## Search over pressure for a specified band gap of GaSe (R3m)

The aim is to find the pressure that brings the band gap of GaSe (R3m) to 1.284 eV, within a tolerance of 0.020 eV. The calculations are carried out with r2SCAN+D3(BJ) in VASP. It should be recorded that runs were possible at 0, 1.5, 3 and 4.5 GPa and at no other settings.

A first calculation was made at 0 GPa. It gave 1.437 eV. Because the first run was made at the extreme setting and its result was too high, the search can proceed in one direction only. The run at 3 GPa followed and gave 1.159 eV.

According to a linear estimate based on the last two runs, the target lies at about 1.7 GPa. The nearest possible setting is 1.5 GPa, and it gave 1.285 eV. The result agrees with the target of 1.284 eV within the tolerance, so no further runs are needed. The search took three runs.

The table below records each of these runs in the sequence in which it was performed.

```
pressure (GPa),band gap (eV)
0,1.437
3,1.159
1.5,1.285
```